We want to find, among 14 films that contain gallium, a crystal with a surface energy of 0.86 J/m², allowing 0.05 J/m² either way. The surface energy is calculated for one candidate after another with PBEsol in VASP 6.6.1.

Earlier calculations give the mean nearest-neighbour distance for every candidate, as shown in the following table.

```
candidate,crystal structure,film,mean nearest-neighbour distance (Å)
Ga3SbAs2(11-20),P3m1,6.2 Å,2.48
GaAs(110),zinc blende,12.1 Å,2.44
Ga5Sb2As2P(11-20),R3m,8.2 Å,2.45
AlGaO3(11-20),R3m,9.2 Å,1.84
GaIn2P3(11-20),P3m1,8.1 Å,2.43
GaAlN2(010),Pmc2_1,10.9 Å,1.87
Ga2O3(0001),R-3c,4.5 Å,1.83
ZrGaCo2(110),Heusler,4.2 Å,2.40
Al2GaSb2As(010),Imm2,12.7 Å,2.53
Ga3Sb2As(010),Imm2,6.3 Å,2.53
GaInAsP(010),Pm,14.2 Å,2.42
Al3Ga2As2P3(010),Cm,7.8 Å,2.36
Al2GaAs2P(11-20),P3m1,7.9 Å,2.39
GaAgSe2(110),I-42d,4.2 Å,2.39
```

Earlier results tell us something helpful about films that contain gallium: those with a larger mean nearest-neighbour distance mostly have a lower surface energy. We let this guide the search.

To begin, we take GaInAsP(010), which gives 0.64 J/m².

Too low. The next candidate should have a smaller mean nearest-neighbour distance, so we take Al3Ga2As2P3(010), at 2.36 Å, and get 0.85 J/m².

This is within the tolerance of the target, so this crystal is the one we were looking for.